Biaxial strain in the (0001) plane and the band gap of SiSe2 (P3_121)

At which biaxial strain in the (0001) plane does the band gap of SiSe2 (P3_121) reach 1.432 eV, within 0.006 eV? Calculations with PBEsol in GPAW 26.7.0 answer this. Only the settings -1, -0.5, 0, +0.5 and +1 % are available for runs.

A first run at 0 % gives 1.399 eV.

This lies below the target. To learn which way to go, a second run follows at −0.5 %. It yields 1.367 eV.

A straight line through the last two runs reaches the target at about +0.52 %. The nearest available setting is +0.5 %. It gives 1.429 eV.

The value falls within the tolerance. The search took three runs in all.